Finding the biaxial strain in the (100) plane at which Nb2W2TeSe7 (Cm) attains a target density

To find the biaxial strain in the (100) plane that gives Nb2W2TeSe7 (Cm) a density of 7.965 g/cm³ within 0.040 g/cm³, I ran a series of PBE+D3(BJ) calculations with VASP 6.6.1. Only a fixed set of settings could be run, namely -3, -1.5, 0, +1.5 and +3 %.

I began at −3 %, which gave 8.523 g/cm³. It is known that stretching a crystal usually lowers its density. Because the current value was too high, this pointed to 0 % as the next setting, and the run there gave 8.141 g/cm³. A straight line through the last two runs reaches the target at about +1.4 %. The nearest available setting is +1.5 %, and it gave 7.937 g/cm³. This is within the tolerance, so the search ended there after three runs.